For BaAl4 (I4/mmm), we look for the pressure that gives a mean nearest-neighbour distance of 2.79 Å within 0.01 Å, using SCAN calculations in VASP. The setup permits runs at 0, 1, 2 and 4 GPa. No intermediate or further settings enter the calculation.

The first run, at 1 GPa, gives 2.84 Å.

So far the value is too high. We know that pressure usually brings the atoms closer together. The next run therefore uses 4 GPa and returns 2.80 Å.

The value falls within the tolerance. We stop the search.